# Screening crystals of space group P1 that contain oxygen by formation energy

Which of 11 crystals of space group P1 that contain oxygen has a formation energy of -1.15 eV/atom, within 0.07 eV/atom? The formation energy is calculated with SevenNet-l3i5 in SevenNet 0.13.0, one candidate at a time.

Earlier calculations already give the volume per atom of each candidate:

| candidate | volume per atom (Å³) |
|---|---|
| ScGaSiGeO7 | 11.67 |
| Mg4Si2GeSnO12 | 12.35 |
| YAl6InO12 | 11.12 |
| LuYSiGeO7 | 13.57 |
| Ge2SnS2O4 | 18.86 |
| HfSiGe2N4O2 | 15.12 |
| GaInP2N4O2 | 12.83 |
| Ca4Zr4S11O | 21.84 |
| AlInAg2O4 | 13.33 |
| Na3LiB4O8 | 12.69 |
| Zr2HfTiO8 | 11.69 |

For crystals of space group P1 that contain oxygen, earlier data suggest the volume per atom and the formation energy mostly rise together: a larger volume per atom usually means a higher formation energy. This steers the search.

We start with Na3LiB4O8. Its formation energy comes out at -2.27 eV/atom.

Below target. Next is Ge2SnS2O4, chosen for its larger volume per atom (18.86 Å³), and it gives -1.10 eV/atom.

This crystal meets the target, so the search is done.